Using PBEsol in VASP 6.6.1, I searched for the strain along [0001] under uniaxial stress at which Mg2ZnCd4Se7 (R3m) has a volume per atom of 26.97 Å³, within 0.02 Å³. The available runs are at 0, +1, +2 and +3 %, and computing at any other setting was not possible.

Starting at 0 %, the result is 26.77 Å³. So far the result is too low, and stretching a crystal usually gives it more volume. That points to +1 %, and running it gave 26.87 Å³. A straight line through the last two runs reaches the target at about +2.0 %. The nearest available setting is +2 %, which gives 26.98 Å³. That matches 26.97 Å³ within tolerance, so the search is done.